### PdPt3Si4 (P-1) and strain along [100] under uniaxial stress: a step-by-step search for a wanted volume per atom

Here we search for the strain along [100] under uniaxial stress that brings the volume per atom of PdPt3Si4 (P-1) to 14.648 Å³, to within 0.010 Å³. Each trial is a calculation with PBEsol in the unnamed code. Only -4.5, -3, -1.5 and 0 % are available as settings for the runs, and any answer must be chosen from among them.

We begin with a first run at 0 %, which gives 14.795 Å³. With a value that is too high, we can use what physics tells us to pick the next setting. In this case stretching a crystal usually gives it more volume, which points toward -1.5 %, and that setting gives 14.719 Å³. A straight line through the last two runs reaches the target at about -2.9 %. The nearest setting available is -3 %, and it gives 14.643 Å³. This is close enough to 14.648 Å³ to count as a match, so no further runs are needed. In total we made three runs.